Target: a density of 4.17 g/cm³ for Sr2Al5Ga3 (P2), within 0.01 g/cm³, reached by adjusting the pressure. Each run is a PBEsol calculation in GPAW 26.7.0. Runs are restricted to the settings 0, 1, 2, 3 and 4 GPa.

The first run is made at 0 GPa. Result: 4.04 g/cm³.

The value so far is too low. Since pressure raises the density, 1 GPa was run next. It gave 4.10 g/cm³.

The last two runs, joined by a straight line, point to about 2.2 GPa. At 2 GPa, the nearest available, 4.17 g/cm³ is obtained.

This is within the tolerance of the target, and the search ends.